The aim was to find which of 9 crystals of three elements has an effective electron mass of 0.216 mₑ, within 0.030 mₑ. Candidates were calculated one after another using PBEsol in CP2K. The geometries come from an earlier relaxation with PBE. For each candidate, the band gap has been calculated previously. The values are collected below.

```json
[
  {"candidate": "MgSiO3 (R3c)", "band gap (eV)": 4.707},
  {"candidate": "HfSnS4 (Pc)", "band gap (eV)": 0.323},
  {"candidate": "ZrHf3O8 (Amm2)", "band gap (eV)": 4.340},
  {"candidate": "SiGeO4 (Cm)", "band gap (eV)": 4.002},
  {"candidate": "Ga2CdS4 (I-4)", "band gap (eV)": 1.942},
  {"candidate": "Li2GeSe3 (Cc)", "band gap (eV)": 1.485},
  {"candidate": "PbZrO3 (I4/mcm)", "band gap (eV)": 2.019},
  {"candidate": "CdSnO3 (C2/m)", "band gap (eV)": 0.585},
  {"candidate": "LaYO3 (Pnma)", "band gap (eV)": 4.690}
]
```

The search is guided by a trend seen in earlier results for crystals of three elements. In these, a larger band gap is mostly accompanied by a larger effective electron mass.

The first calculation, for SiGeO4, gave 0.649 mₑ. The value was too high. The next candidate, Ga2CdS4, has a smaller band gap of 1.942 eV, and it gave 0.200 mₑ. It is therefore the crystal that was looked for. The search required two runs.